Tuning the effective hole mass of CS2 (Pbcn) by varying the pressure

The task is to find the pressure that gives CS2 (Pbcn) an effective hole mass of 0.87 mₑ within 0.02 mₑ. Each run is an r2SCAN+D3(BJ) calculation in GPAW 26.7.0. The crystal structures were relaxed with HSE06+D3 beforehand, and these calculations use those geometries. We can run the calculations at 0, 0.5, 1, 1.5 and 2 GPa and at no other setting.

The first run is at 0 GPa and gives 1.45 mₑ. The first result, taken at the outermost setting, exceeded the target. The search can only move one way from there, so 0.5 GPa followed, giving 1.20 mₑ. The straight line through the two most recent points crosses the target at about 1.16 GPa. Running at 1 GPa, the nearest option, gives 1.08 mₑ. From the last two runs, a linear estimate lands at about 1.88 GPa. At 2 GPa, the closest setting available, the result is 0.88 mₑ. That meets the target within the tolerance, and the search ends there.